The question was what biaxial strain in the (110) plane brings the in-plane stress of Zr2HfTiO8 (I-42m) to 1.024 GPa, give or take 0.200 GPa. I searched for the answer with PBE in SIESTA. I can't choose the setting freely. The runs can be done at -1.5, -0.75, +0.75 and +1.5 % and at no other values.

I began with +1.5 %, which gave 2.049 GPa.

The value so far was too high. Since more stretching needs more tensile stress, I knew which side to go to, and the next run at −0.75 % gave −1.090 GPa.

From a linear estimate based on the last two results, the target should lie near +0.77 %. I ran the closest available setting, +0.75 %, and got 0.965 GPa.

This meets the target of 1.024 GPa within the tolerance, and I ended the search after three runs.